We search 8 crystals of three elements for a density of states at the Fermi level of 0.38 states/eV per atom, within 0.03 states/eV per atom, calculating one candidate after another with rev-vdW-DF2 as implemented in Quantum ESPRESSO. For reference, the following table lists the mean nearest-neighbour distance of each candidate, taken from earlier calculations.

```
candidate  structure  mean nearest-neighbour distance (Å)
CdGeTe2       I4/mcm                                2.916
NbAlW          P-6m2                                2.680
CuPbO2          P4mm                                2.074
CdGeS2        I4/mcm                                2.451
WSbI           P-6m2                                2.808
CdGeSe2       I4/mcm                                2.782
CuBiH4          Cmmm                                1.770
WBiI           P-6m2                                2.864
```

Earlier work on crystals of three elements suggests a helpful rule for them: where the mean nearest-neighbour distance is larger, the density of states at the Fermi level is mostly higher as well. This guides the choice.

Starting with WBiI, the calculation gives 0.97 states/eV per atom. Since the result is above the target, the next candidate should have a smaller mean nearest-neighbour distance. We pick CuPbO2 (2.074 Å), which gives 0.22 states/eV per atom. The value falls short, so we move to CdGeS2, with a larger mean nearest-neighbour distance of 2.451 Å, and obtain 0.36 states/eV per atom. This candidate meets the target. For CdGeS2 we obtain 0.36 states/eV per atom, and the search ends after three runs.